We searched 9 crystals of space group R-3m that contain fluorine for one with a band gap of 4.2 eV, within 0.2 eV, calculating the band gap of each candidate in turn with LDA in SIESTA 5.4.2.

For each candidate, the volume per atom was available from previous calculations. These values are listed here.

```
candidate  volume per atom (Å³)
YAgF4                     13.66
Cd2NF                     13.71
NaBiF4                    14.19
BaZnF4                    14.03
NaTlF2                    15.34
SrCdF4                    13.88
KYF4                      14.79
RbYF4                     15.81
SrCaF4                    13.95
```

The choice of the next candidate followed earlier results for crystals of space group R-3m that contain fluorine, in which a larger volume per atom was mostly accompanied by a larger band gap.

RbYF4 was taken first, and its band gap came out at 7.1 eV. Since the value was too high, the next candidate had a smaller volume per atom. This was KYF4, with a volume per atom of 14.79 Å³, and it gave 7.3 eV. KYF4 did not follow the rule of thumb, and its result ended further from the target. The volume per atom therefore did not fully decide the outcome, and we carried on. With the result too high, we chose SrCdF4, whose volume per atom of 13.88 Å³ was smaller. Its calculation gave 4.1 eV. That result matched 4.2 eV within the tolerance, so the search stopped after three runs.